Density of GeO2 (rutile) as a function of share of Ge replaced by Ti

Goal: find the share of Ge replaced by Ti at which the density of GeO2 (rutile) reaches 4.360 g/cm³, within 0.080 g/cm³. Calculations with PBE in VASP are used to answer this. Runs can be done at 0, 25, 50, 75 and 100 % only.

Run 1, at 50 %, comes out at 4.981 g/cm³. Above target so far. To find out which way to go, the next run is at 100 % and gives 4.140 g/cm³.

Since the results at 50 % and 100 % bracket the target, 75 % is tried next and gives 4.551 g/cm³. Between the neighbouring settings 75 % and 100 % the result passes 4.360 g/cm³, but neither run lands within tolerance. Best available is 75 % (4.551 g/cm³). Interpolating linearly gives about 87 %.